The biaxial strain in the (001) plane at which the in-plane stress of Ca2GeO4 (I4/mmm) reaches 1.988 GPa, within 0.400 GPa, was determined from rigid-ion Morse calculations performed with LAMMPS. No runs are possible at settings other than -1.5, -0.75, +0.75 and +1.5 %.

A value of -4.228 GPa resulted from the initial run at -1.5 %. The value obtained so far was too low. Since more stretching needs more tensile stress, the search moved to -0.75 %, which gave -2.012 GPa.

The target is reached at about +0.60 % according to a straight line through the last two results. At +0.75 %, the closest available setting, 1.826 GPa was found. The deviation from the target of 1.988 GPa is smaller than the tolerance, and the search was stopped at this point.